A worked search: matching a target Young's modulus among crystals that contain antimony

Which of 13 crystals that contain antimony has a Young's modulus of 145.3 GPa, within 6.0 GPa? We calculate the Young's modulus with CHGNet 0.3.0 in the chgnet package, one candidate at a time.

Before we start, it helps to look at the volume per atom of each candidate, which is known from earlier calculations.

| candidate | volume per atom (Å³) |
|---|---|
| Ni3Sb (Cu3Au type) | 12.919 |
| Ca2VSbO6 (P2_1/c) | 12.211 |
| TaSbO5 (I4mm) | 18.965 |
| NaSbO3 (R-3) | 13.570 |
| Fe3SbO7 (R3m) | 13.388 |
| FeSbO3 (R3c) | 12.898 |
| InAg2SbO5 (P4mm) | 15.061 |
| BaCd2Sb2 (P-3m1) | 33.709 |
| TaSbO4 (Cmmm) | 13.892 |
| Ga4Sb3As (P-43m) | 28.270 |
| PbSbNO2 (P4/mmm) | 13.809 |
| GaAlSb2 (P-4m2) | 29.822 |
| Li2TaSbO6 (R-3) | 10.885 |

Earlier results for crystals that contain antimony show that those with a larger volume per atom mostly have a lower Young's modulus. We can use this to guide our choice. Starting with NaSbO3, we get a Young's modulus of 65.8 GPa. To bring the value up toward the target, we try Li2TaSbO6, with a smaller volume per atom of 10.885 Å³. The result is 187.6 GPa. From a linear estimate through the last two points, the target lay near a volume per atom of 11.817 Å³. The nearest candidate left was Ca2VSbO6, with 12.211 Å³. Its result was 146.1 GPa. This is within the tolerance of the target, so this crystal is the one we were looking for.